Crystals of space group Cc screened by band gap

The question is which of 13 crystals of space group Cc reaches a band gap of 1.769 eV to within 0.100 eV. Candidates are calculated one after another with r2SCAN in VASP. The candidates and their volume per atom, as obtained in earlier calculations, are set out below.

| candidate | volume per atom (Å³) |
|---|---|
| GeO2 | 16.178 |
| Pd3PtSi3Ge | 15.210 |
| Cu2SnTe3 | 28.723 |
| SiGeSnO6 | 12.674 |
| InAgTeSe | 30.945 |
| ZnInSiN3 | 11.847 |
| SbNO | 20.112 |
| AlAgTeS | 25.553 |
| MgZn3O4 | 11.854 |
| AsNO | 14.963 |
| Cu2HgPbSeS3 | 22.964 |
| Ga3P2N | 16.826 |
| GaIn2AsP2 | 24.580 |

Within crystals of space group Cc, the volume per atom and the band gap have so far tended to move in opposite directions, those with a larger volume per atom mostly having a smaller band gap. This informs the selection. The calculation of SiGeSnO6, as first candidate, yields 3.444 eV. Since the value lies above the target, SbNO is chosen for its larger volume per atom of 20.112 Å³. Its result is 1.717 eV. That identifies the crystal in question, and the search stops here.